# Determination of the pressure that gives La2ScAl3O9 (Cmmm) the required lattice parameter a

The aim is to find the pressure at which the lattice parameter a of La2ScAl3O9 (Cmmm) reaches 5.3194 Å, within 0.0030 Å. This is determined by calculations with PBE in GPAW. The set of admissible settings is restricted to 0, 2, 4 and 8 GPa.

The first run, at 0 GPa, gives 5.3359 Å.

The present value is too high. As pressure usually shortens the lattice parameters, the appropriate next setting is 4 GPa. The calculation at this setting gives 5.3015 Å.

From the last two points, a linear estimate puts the target at roughly 1.9 GPa. Using 2 GPa, the nearest available setting, the calculation gives 5.3183 Å.

This is sufficiently close to 5.3194 Å, and the search concludes at this point.

For reference, all runs described above are summarised below in chronological order.

```
pressure (GPa)   a (Å)
0               5.3359
4               5.3015
2               5.3183
```